For In3Cu2Sn (Amm2), the pressure is to be found at which the density equals 8.217 g/cm³ to within 0.030 g/cm³. The question is answered by calculations with r2SCAN, using GPAW. No settings other than 0, 1.5, 3 and 4.5 GPa were considered in the calculations.

At 0 GPa, the first run yields 7.878 g/cm³.

The next run used 3 GPa, which gave 8.236 g/cm³. This setting was chosen on the side indicated by physics, since pressure raises the density and the preceding value was too low.

The target is met: 3 GPa gives 8.236 g/cm³, after two runs in total.